We need the pressure that brings the density of Ir (fcc) to 23.338 g/cm³, within 0.050 g/cm³. Runs are made with MS2 in GPAW. Runs are possible at 0, 5, 10 and 20 GPa only.

Start at 0 GPa. Result: 22.929 g/cm³. Current result: too low. From physics, pressure raises the density. So the search moves to 5 GPa. Result: 23.211 g/cm³. Still short of the target. We continue in the same direction to 10 GPa and get 23.478 g/cm³. The target 23.338 g/cm³ sits between the results for 5 GPa and 10 GPa. These settings are neighbours, and no setting lies between them. Neither result is within the tolerance. Best result: 23.211 g/cm³, from 5 GPa. Estimated crossing point on a straight line: about 7.4 GPa.